Among 10 crystals of space group Pmn2_1, which reaches a density of 6.183 g/cm³ to within 0.300 g/cm³? Calculations with SIESTA at the optB88-vdW level, one crystal at a time, decide it.

Known values of the mean atomic mass for the candidates:

| candidate | mean atomic mass (u) |
|---|---|
| Ni2SiGe | 54.5 |
| Cu2HgSiO4 | 52.5 |
| GaInAsP | 72.6 |
| NiPtGe | 108.8 |
| TiVNiGe | 57.5 |
| ZnBeO2 | 26.6 |
| NiIrGe | 107.8 |
| TiSnSe4 | 80.4 |
| TiNiSiGe | 51.8 |
| PdPtGe2 | 111.7 |

Among crystals of space group Pmn2_1, a higher mean atomic mass has mostly gone with a higher density in earlier results. The choice follows this.

First up is TiVNiGe: 6.897 g/cm³. Above the target, hence TiNiSiGe next, whose mean atomic mass of 51.8 u is lower. Result: 5.987 g/cm³. That is within tolerance. This crystal is the one looked for, and the search ends.